Finding the strain along [0001] under uniaxial stress that gives Ru (hcp) the mean nearest-neighbour distance we want

We run CP2K with PBE on Ru (hcp) and change the strain along [0001] under uniaxial stress until the mean nearest-neighbour distance lands on 2.687 Å, within 0.003 Å. Here the calculations cover -2, -1, 0, +1 and +2 % and no other settings.

We begin with +1 %, which gives 2.678 Å.

Right now we are too low. Here the physics helps: stretching a crystal usually moves its atoms apart. That points us to +2 %, which gives 2.693 Å. No setting does the job. The neighbours +1 % and +2 % bracket 2.687 Å, but both miss the tolerance. Of the two, +2 % gets nearest, with 2.693 Å. Interpolating linearly between them, we would hit 2.687 Å at about +1.6 %.